The task is to find the biaxial strain in the (10-10) plane at which the volume per atom of SiO2 (P6_3/mmc) reaches 16.886 Å³, within 0.030 Å³, using r2SCAN calculations in VASP. Runs are possible at -1.6, -0.8, 0, +0.8 and +1.6 % only, so the answer has to be one of these settings.

Starting at +1.6 %, the calculation gives 17.183 Å³. It is known that stretching a crystal usually gives it more volume. With the current value too high, this points to +0.8 %, and the result there is 17.040 Å³.

Linear estimation from the last two runs gives about -0.06 %. At 0 %, the closest setting available, the result is 16.898 Å³. That result lies close enough to 16.886 Å³, so no further run is needed.